**A chosen lattice parameter c for Ni3Cu3Sn2 (R-3m), reached by varying the pressure**

The aim is to find the pressure at which Ni3Cu3Sn2 (R-3m) has a lattice parameter c of 20.726 Å, to within 0.020 Å. The runs use PBE in VASP 6.6.1. The available settings are 0, 2.5, 5, 7.5 and 10 GPa, and no others.

The first run, at 0 GPa, gives 21.097 Å.

The value so far is too high. Since pressure usually shortens the lattice parameters, the next setting to try is 5 GPa. It gives 20.845 Å.

The last two runs, joined by a straight line, point to about 7.4 GPa. So the next run is at 7.5 GPa, the nearest setting available, and it gives 20.735 Å.

So the setting is 7.5 GPa, giving 20.735 Å against a target of 20.726 Å. In total the search took three runs.